The task here is to find the share of Ca replaced by Pb at which the lattice parameter a of CaF2 (fluorite) comes to 5.9101 Å, within 0.0200 Å. We answer it by calculation with PBEsol in SIESTA. Only a discrete set of settings can be examined here, namely 0, 25, 50, 75 and 100 %.

Starting at 50 %, we find 5.6764 Å. The result falls short of the target. One run cannot show the direction, so we try 75 % as well and obtain 5.7960 Å. A straight line through the last two runs reaches the target at about 99 %. The nearest setting available is 100 %, which gives 5.9107 Å. The result meets the target of 5.9101 Å within the tolerance, which ends the search after three runs.